At which biaxial strain in the (001) plane does the density of Si2GeC (P-4m2) come to 3.952 g/cm³, within 0.009 g/cm³? Calculations with LDA, performed in SIESTA 5.4.2, are used to answer this. Only the following settings can be evaluated: -2, -1, 0, +1 and +2 %.

The starting point is -2 %. The result there is 4.044 g/cm³. At this stage the result is too high. It is known that stretching a crystal usually lowers its density. The search therefore moves to 0 %, where the value is 3.950 g/cm³. This satisfies the tolerance, and the search is concluded. An interpolation between the runs places the exact value of 3.952 g/cm³ at approximately -0.04 %.